In this example we ask which of 12 crystals of space group I4/mmm has a minimum direct gap of 3.718 eV, within 0.200 eV. The minimum direct gap is calculated for one candidate at a time, using PW91 in FLEUR. These calculations start from crystal structures that had been relaxed with PBEsol.

Before we begin, we collect the known values of mean atomic mass for all candidates in a table.

| candidate | mean atomic mass (u) |
|---|---|
| Pb3Te2S | 151.48 |
| Na3In2F5 | 39.36 |
| ZrHf2O6 | 60.47 |
| NaLi4F5 | 14.57 |
| Ba3SO2 | 79.34 |
| Mg2ZnO3 | 27.00 |
| Na3Li2F5 | 17.78 |
| Sc2GaN3 | 33.61 |
| Ba3SeO2 | 87.16 |
| Ba3TeO2 | 95.26 |
| Sc3In2N5 | 43.45 |
| Bi2SeO2 | 105.79 |

Earlier results for crystals of space group I4/mmm show that those with a higher mean atomic mass mostly have a smaller minimum direct gap. We use this trend to guide our choice.

1. For the first run we choose Bi2SeO2, and obtain 1.507 eV.
2. We are below the target, so we look for a lower mean atomic mass. The choice falls on ZrHf2O6, with 60.47 u, which gives 3.684 eV.

With this result we have found the crystal we were looking for, and no further candidates need to be examined.